**Which of the crystals that contain aluminium meets a target shear modulus**

This search looks for a shear modulus of 90 GPa, within 3 GPa, among 13 crystals that contain aluminium, calculating one candidate at a time with PET-OMat-S in UPET 0.3.1.

Earlier calculations provide these formation energies for the candidates:

```
candidate        structure  formation energy (eV/atom)
Al3Sb2As                Cc                     -0.2446
Al2GaAs3              P3m1                     -0.4307
Al3Rh2Ru            P4/mmm                     -0.9674
Al6AsP5                 Cm                     -0.6015
Al4Bi2SbP             Pmm2                     -0.0745
TiAlN2              P4/mmm                     -1.3617
AlGa2In2As5          I-4m2                     -0.3065
Al6Ni2PtRh3           P4mm                     -0.9021
ZrHfAl2Pd2           P-62m                     -0.7582
Al2Ga6In4Sb9As3         Cm                     -0.1637
AlGa4InSb6              Cm                     -0.1294
Zr3HfAl2C2            P3m1                     -0.7116
Al2Sn               P6_222                      0.1646
```

Earlier results for crystals that contain aluminium show that a higher formation energy mostly goes with a lower shear modulus. This guides the choice. For AlGa2In2As5, the first candidate, the shear modulus comes out as 31 GPa. The value falls short of the target, which points to a lower formation energy. Al6Ni2PtRh3, with -0.9021 eV/atom, gives 70 GPa. A linear estimate gives a formation energy of about -1.2075 eV/atom for the target. Among those left, TiAlN2 with -1.3617 eV/atom is closest, and its value is 155 GPa. By a linear estimate from the last two results, the target lies near a formation energy of -1.0102 eV/atom. The closest candidate left is Al3Rh2Ru (-0.9674 eV/atom), which yields 111 GPa. The search closes here. From the results and the rule used to pick candidates, the wanted formation energy lies between -0.9674 eV/atom and -0.9021 eV/atom, and none of the untried crystals has a value in that range. Closest so far: Al6Ni2PtRh3, with 70 GPa.